## A screen of crystals of space group P31m by mean nearest-neighbour distance

Which of 12 crystals of space group P31m had a mean nearest-neighbour distance of 2.593 Å, within 0.006 Å? The mean nearest-neighbour distance was calculated for one candidate at a time with Stillinger-Weber in LAMMPS 22 Jul 2025. Each candidate's mean atomic mass was already available and is listed below.

\begin{tabular}{lr}
\hline
candidate & mean atomic mass (u) \\
\hline
Zn3Hg3Te2Se3S & 110.17 \\
ZnCd5SeS5 & 72.23 \\
Zn5CdTe3Se3 & 88.25 \\
Zn3Cd3TeSe3S2 & 80.17 \\
CdHg5S6 & 108.98 \\
Zn5CdS6 & 52.64 \\
Zn3CdHg2Te3Se3 & 110.79 \\
Zn3Hg3TeSe5 & 110.03 \\
ZnHg5Te6 & 152.83 \\
Cd12Te2SeS9 & 82.15 \\
Zn3Hg3Te5Se & 126.24 \\
Cd6TeS5 & 80.20 \\
\hline
\end{tabular}

Among crystals of space group P31m, a higher mean atomic mass had mostly gone together with a larger mean nearest-neighbour distance in earlier results. The search made use of this.

1. First came Zn5CdTe3Se3, and its mean nearest-neighbour distance turned out to be 2.522 Å.
2. Since the value was below the target, CdHg5S6 was tried next, with a higher mean atomic mass of 108.98 u. The result was 2.533 Å.
3. The value was too low, pointing to a higher mean atomic mass. The next candidate, Zn3Hg3Te5Se with 126.24 u, gave 2.625 Å.
4. The last two points, on a straight line, placed the target at a mean atomic mass of about 120.24 u. Among those left, Zn3CdHg2Te3Se3 with 110.79 u came closest. Its result was 2.593 Å.

With that result, the search had found its crystal after four runs.